Search over thickness of a film with (100) faces for a target mean nearest-neighbour distance in ZrSi (Pnma)

Our aim was to locate the thickness of a film with (100) faces at which ZrSi (Pnma) has a mean nearest-neighbour distance of 2.5775 Å, allowing a deviation of 0.0006 Å, and we did this through a series of optB88-vdW calculations in CP2K. The calculations could only be carried out at 3.5, 6.9, 10.4 and 13.9 Å, so the answer has to be read from these settings.

Our starting point was 6.9 Å, where the calculation gave 2.5793 Å. Since the value was above the target and one run alone gave no indication of direction, we tried 13.9 Å next and obtained 2.6002 Å.

That step was in the wrong direction, and turning to the other side at 3.5 Å gave 2.5779 Å. This lies within the tolerance, so the search ended here after three runs.